**Volume per atom of Si3N4 (P6_3/m) as a function of strain along [0001] under uniaxial stress**

Task: find the strain along [0001] under uniaxial stress at which Si3N4 (P6_3/m) has a volume per atom of 10.57 Å³, within 0.01 Å³. The runs use PET-OMat-S in UPET. Runs are possible only at -1.5, -0.75, 0, +0.75 and +1.5 %.

First run: 0 %. Result: 10.62 Å³.

So far the value is too high. Since stretching a crystal usually gives it more volume, we move to -0.75 %. The result is 10.57 Å³.

The value lies within the tolerance, so we stop.